Finding a crystal of the required band gap among crystals of space group R-3m

This search goes through 11 crystals of space group R-3m one at a time, calculating the band gap with GLLB-SC in GPAW, until one reaches 5.12 eV within 0.40 eV. The geometries used here come from an earlier relaxation with PBE.

Known values of mean atomic mass for all candidates:

```
candidate  mean atomic mass (u)
NaYS2                        44
AgBiS2                       95
K4ZnP2                       41
MgCdS2                       50
SnPbCl4                      78
Na2BrCl                      40
Zr5SnN8                      49
SiGe                         50
Ca2PI                        60
CsNaF2                       48
RbNaF2                       37
```

For crystals of space group R-3m, earlier data show a smaller band gap mostly accompanying a higher mean atomic mass. That trend informs which candidate comes next. A first run on AgBiS2 returns a band gap of 1.40 eV. Since that is too low, SnPbCl4 is run next for its lower mean atomic mass (78 u). It gives 5.08 eV. That matches the target of 5.12 eV. Search closed after two runs.